Among 13 crystals that contain rubidium, we look for one whose volume per atom lies within 1.000 Å³ of 33.181 Å³. The calculations use VASP 6.6.1 at the PBE level, one candidate at a time.

Each candidate's mean atomic mass has already been determined and is shown in the following table.

| candidate | mean atomic mass (u) |
|---|---|
| RbNaNbSe2 (P3m1) | 71.9 |
| RbLaRu2O6 (P4/mmm) | 52.3 |
| Rb3Fe4Ge16 (I4/mmm) | 71.4 |
| RbScHf2O6 (Amm2) | 58.3 |
| RbOs2S6 (Fd-3m) | 73.1 |
| Rb4MoSe2S2 (Cmm2) | 73.3 |
| RbKSeBr6 (P4/nmm) | 75.9 |
| RbCaCo4P4 (P4/mmm) | 48.5 |
| CsRbBr2 (R-3m) | 94.5 |
| RbGeI3 (cubic perovskite) | 107.8 |
| RbNi2As2 (I4/mmm) | 70.5 |
| Rb3BrCl2 (P-3m1) | 67.9 |
| Cs2Rb2BrCl3 (P4mm) | 77.9 |

In earlier results for crystals that contain rubidium, crystals whose mean atomic mass is higher mostly have a volume per atom that is larger as well. This trend steers the search.

We begin with RbKSeBr6, which gives 34.739 Å³. Since the value is too high, Rb4MoSe2S2 is tried next because of its lower mean atomic mass of 73.3 u. Its result is 36.455 Å³. The rule of thumb fails for Rb4MoSe2S2, whose result lies further from the target. The mean atomic mass alone does not decide the outcome, and the search carries on. As the value exceeds the target, a crystal with a lower mean atomic mass is chosen next. This is Rb3BrCl2, at 67.9 u, and the result is 33.757 Å³. This is the crystal the search was looking for, so it ends here.